The aim is to find which of 13 crystals that contain aluminium has a formation energy of -0.593 eV/atom, within 0.040 eV/atom. The formation energy is calculated for one candidate at a time, with MS2 in GPAW 26.7.0.

For each candidate, the mean nearest-neighbour distance is available from earlier calculations. The table that follows gives these values.

```
candidate,structure,mean nearest-neighbour distance (Å)
Al2GaP3,I-4m2,2.3697
AlAs,zinc blende,2.4618
AlGaAg2Se4,I-4,2.4632
LiAlSn,half-Heusler,2.7695
ScAl2GaN4,P4mm,2.0133
AlRe3,Fm-3m,2.6453
Al3As2P,P3m1,2.4135
Al3GaP4,P-43m,2.3707
LiAlGe,half-Heusler,2.5877
AlNi,CsCl type,2.4796
TiAl2W,Cmmm,2.7407
AlSiP,P3m1,2.3349
ScAlN2,P3m1,1.9412
```

Among crystals that contain aluminium, a larger mean nearest-neighbour distance mostly goes with a higher formation energy, as earlier results show. The search uses this to choose the next candidate.

Beginning with Al3GaP4, the calculated formation energy is -0.682 eV/atom. Since the result is too low, Al3As2P is chosen next for its larger mean nearest-neighbour distance of 2.4135 Å. It yields -0.647 eV/atom. A result that is too low calls for a larger mean nearest-neighbour distance. The candidate AlAs has 2.4618 Å. It yields -0.597 eV/atom. This crystal is therefore the one that was sought.